Our task is to locate the biaxial strain in its plane that brings the film height of HfTiTe2Se2 (single layer) to 3.39 Å, within 0.01 Å, by means of PBE calculations in Quantum ESPRESSO. Runs may be carried out at -2, -1, 0, +1 and +2 %, and at no other settings.

A first calculation at 0 % gives a value of 3.36 Å. Because the value is too low and its dependence on the setting is not yet known, a second run follows at +2 %. It gives 3.28 Å. A straight line through the last two runs reaches the target at about -0.8 %. The nearest available setting is -1 %, which gives 3.39 Å. This agrees with the target within the tolerance, and the search concludes.